The question here concerns Li2HCl (R-3m): for what biaxial strain in the (0001) plane is its maximum zone-centre phonon frequency without LO shift equal to 736.5 cm⁻¹, within 1.0 cm⁻¹? I address it with PBEsol, as implemented in GPAW. The available data are limited to the settings 0, +1, +2 and +3 %.

The first run, at 0 %, gives 752.1 cm⁻¹. I began at one end of the range of settings, and the result there was too high. All remaining candidates lie on the opposite side, so the second run uses +1 %. It gives 744.0 cm⁻¹. The straight line through the previous two results meets the target near +1.9 %. I chose +2 % as the closest setting and obtained 736.2 cm⁻¹. With this result inside the tolerance, no further runs are needed. The search took three runs.

Every run mentioned above is listed in the next table, in the sequence in which I carried them out.

| strain (%) | max. phonon at Γ, no LO shift (cm⁻¹) |
|---|---|
| 0 | 752.1 |
| 1 | 744.0 |
| 2 | 736.2 |